The task is to find the strain along [0001] under uniaxial stress at which AlGa2InO6 (R3) has a uniaxial stress of -4.0 GPa. A deviation of 0.8 GPa is allowed. Each run is a calculation with PBEsol, done in Quantum ESPRESSO. Only the following settings can be computed: -3, -1.5, +1.5 and +3 %.

At +1.5 %, the first calculation gives 3.9 GPa. The value so far is too high. We know that more stretching needs more tensile stress. So the next setting is -1.5 %, on the side this points to. It gives -3.9 GPa. The target of -4.0 GPa is reached within the tolerance. The search ends after two runs.